Biaxial strain in its plane and the ionisation energy of SnS2 (single layer)

Calculations with HSE06@PBE in GPAW are used to determine the biaxial strain in its plane at which SnS2 (single layer) has an ionisation energy of 7.48 eV, within 0.01 eV. For the relaxation of the structures, which was done first, PBE was used. Calculations are available only at 0, +0.75, +1.5 and +3 %, so the question can be answered only for these settings.

At 0 %, the initial calculation yields 7.38 eV. Because the opening run at the extreme end of the range already produced a value below the target, the search could move in one direction only. At +1.5 % the result was 7.48 eV. This meets the target: at +1.5 % the value is 7.48 eV, close enough to 7.48 eV, after two runs in total.